The aim is to find the pressure that brings the mean nearest-neighbour distance of WMo3N4 (P6_3mc) to 2.1256 Å, within a tolerance of 0.0005 Å. The calculations are carried out with PBEsol in the unnamed plane-wave code. Only the settings 0, 2.5, 5 and 7.5 GPa were available for the calculations.

At 0 GPa, the result was 2.1355 Å.

It is known that pressure usually brings the atoms closer together. As the present value is too high, the search moved to 2.5 GPa, which gave 2.1321 Å.

The last two results, joined by a straight line, indicate roughly 7.3 GPa. At 7.5 GPa, the closest setting, the result was 2.1255 Å.

The result agrees with the target of 2.1256 Å within the tolerance, so no further runs are needed. The search took three runs.